Finding the biaxial strain in the (001) plane at which TiMoS4 (P2/m) attains a chosen density of states near the Fermi level

At what biaxial strain in the (001) plane does TiMoS4 (P2/m) reach a density of states near the Fermi level of 0.61 states/eV per atom, within 0.01 states/eV per atom? I addressed this with a series of PBE+D3(BJ) calculations in GPAW. Calculations can be carried out only at the following settings: 0, +1, +2 and +3 %.

I began at 0 % and obtained 0.54 states/eV per atom. My first run, at an end of the range of settings, fell short of the target. With every remaining setting on one side of it, I continued with +1 % and obtained 0.57 states/eV per atom. The last two runs, joined by a straight line, point to about +2.3 %. At +2 %, the closest available setting, I obtained 0.61 states/eV per atom. With this value inside the tolerance, I stopped the search after three runs in total.